**Finding the biaxial strain in its plane at which ZnCdCl4 (single layer) reaches a target minimum direct gap**

To find the biaxial strain in its plane that brings the minimum direct gap of ZnCdCl4 (single layer) to 4.023 eV (tolerance 0.010 eV), we ran a series of PBE calculations in VASP. Only the settings 0, +1.2, +2.4 and +3.6 % are accessible in the present set of runs.

Starting from +1.2 %, we obtain 3.956 eV. A second run at 0 %, made because the first value was too low and the direction not yet known, yields 4.018 eV. The result agrees with the target of 4.023 eV within the tolerance, so the search stopped here.